Finding the biaxial strain in the (001) plane at which Zn2TeS (P-4m2) reaches a target mean nearest-neighbour distance

Problem: for Zn2TeS (P-4m2), which biaxial strain in the (001) plane brings the mean nearest-neighbour distance to 2.447 Å within 0.002 Å? Each trial is a Stillinger-Weber calculation in LAMMPS 22 Jul 2025. The available settings are limited to -1.5, 0, +1.5 and +3 %.

At 0 %, the first run gives 2.456 Å.

With the value too high and given that stretching a crystal usually moves its atoms apart, the search moves to -1.5 %. Result: 2.446 Å. This lies within the tolerance, so the search ends after two runs.